The task was to determine the thickness of a film with (10-11) faces that brings the minimum direct gap of NaSbO3 (R-3) to 1.767 eV within 0.010 eV. I used PBE in VASP 6.6.1 for this. The calculations can only be carried out at 4.5, 9, 13.5 and 18 Å, so the answer is limited to these settings.

A first run at 4.5 Å gave a value of 2.344 eV. With the extreme setting of the first run giving too high a result, every remaining candidate lay on a single side of it. Of these, 9 Å was tried next, and the calculation returned 1.851 eV. That moved in the right direction but fell short, so the next run was further on, at 18 Å, giving 1.774 eV. With this result the target is met within the tolerance, after three runs.

Below is a table of all the runs mentioned, kept in their original order.

```
thickness (Å)  minimum direct gap (eV)
4.5                              2.344
9                                1.851
18                               1.774
```